**Which of the crystals of three elements has the wanted effective hole mass**

Which of 13 crystals of three elements has an effective hole mass of 3.551 mₑ, within 0.080 mₑ? We calculate the effective hole mass with PBE+rVV10L in VASP 6.6.1, one candidate at a time. We use crystal structures that PBEsol relaxed beforehand. We know the band gap of each candidate from earlier calculations, and the table shows these values.

| candidate | structure | band gap (eV) |
|---|---|---|
| Al3Si6N11 | P4bm | 1.2 |
| NbBiO4 | Cmmm | 1.3 |
| NbAlO4 | Pmn2_1 | 2.5 |
| Li3PO4 | I4/mmm | 2.6 |
| PbSe2O5 | P2_1/c | 3.0 |
| PbTe2O5 | P2_1/c | 2.7 |
| Sc4GaN5 | R-3m | 0.3 |
| Pb2SeS | P3m1 | 1.1 |
| Li3AsO4 | I4/mmm | 1.5 |
| Ge2CO6 | C2 | 3.7 |
| Si3Ge3N8 | Pm | 3.3 |
| Li3SbO4 | I4/mmm | 1.9 |
| ZrGeO4 | Pmma | 2.4 |

The choice follows a trend from earlier results for crystals of three elements: those with a larger band gap mostly have a larger effective hole mass.

For PbSe2O5, the first candidate, the calculated effective hole mass is 1.482 mₑ. This is too low, so the next candidate has a larger band gap: Ge2CO6, with 3.7 eV. It gives 3.572 mₑ. This value meets the target of 3.551 mₑ, so the search has found its crystal.